Searching among elemental crystals for a given elastic constant C11

Which of 11 elemental crystals has an elastic constant C11 of 149 GPa, within 10 GPa? We calculate the elastic constant C11 for one candidate at a time, using SevenNet-0 in SevenNet 0.13.0.

Before we begin, it helps to see what is known. Earlier calculations give the following volumes per atom for the candidates.

```
candidate  structure  volume per atom (Å³)
Co               hcp                 10.78
Mg               bcc                 22.79
Cu               fcc                 11.79
Mn               bcc                 11.03
Mo               bcc                 15.89
Na               bcc                 37.17
Pt               fcc                 15.75
Ni               hcp                 10.79
Sc               bcc                 24.83
Au            I4/mmm                 18.38
Si           diamond                 20.38
```

For elemental crystals, earlier results suggest a pattern. Where the volume per atom is larger, the elastic constant C11 is mostly lower. We let this guide the search. We start the search with Mn and obtain 209 GPa. We are above the target, so the next crystal should have a larger volume per atom. Pt fits, with 15.75 Å³, and gives 280 GPa. The rule of thumb fails for Pt. Its result lies further from the target, so the volume per atom does not tell the whole story. We go on. We are above the target, so the next crystal should have a larger volume per atom. Sc fits, with 24.83 Å³, and gives 39 GPa. From the last two points, a straight line gives a volume per atom of about 20.69 Å³ for the target. We pick Si, whose volume per atom of 20.38 Å³ is nearest, and obtain 155 GPa. We are now within the tolerance, so this is the crystal the search was meant to find.